At which biaxial strain in the (0001) plane does the strain normal to the plane of W2N (P-31m) reach −2.87 %, within 0.30 %? Calculations with PET-OMat-S in UPET 0.3.1 answer this. The data set covers -2, -1, +1 and +2 % and no other settings.

At −2 %, the first run gives 2.67 %. The last value was too high. It is known that a crystal that is stretched in a plane usually gets thinner across it. The next run therefore uses +1 %, and the result is −1.40 %. A linear estimate from the last two runs gives about +2.1 %. We run at the nearest setting, +2 %, and get −2.83 %. This is close enough to −2.87 %. The search is complete.

All runs from this search are listed below in the order they were made.

| strain (%) | normal strain (%) |
|---|---|
| −2 | 2.67 |
| 1 | −1.40 |
| 2 | −2.83 |